# Finding the biaxial strain in the (0001) plane that gives WSe2 (P6_3/mmc) a chosen band gap

Calculations with LDA in VASP 6.6.1 are used to find out at which biaxial strain in the (0001) plane the band gap of WSe2 (P6_3/mmc) equals 0.887 eV, within 0.001 eV. Only the following settings are available for runs: -2.4, -1.2, 0, +1.2 and +2.4 %.

Starting at 0 %, we find 0.850 eV. Too low, but a single point says nothing about the slope. We therefore run at +2.4 %, which gives 0.806 eV.

From a straight line through the last two points we estimate -2.0 %. The closest setting available is -2.4 %, giving 0.889 eV. The target is enclosed by the runs at -2.4 % and 0 %, and the setting -1.2 % lies between them. There we find 0.887 eV. Since this is within the tolerance, the search is finished after four runs.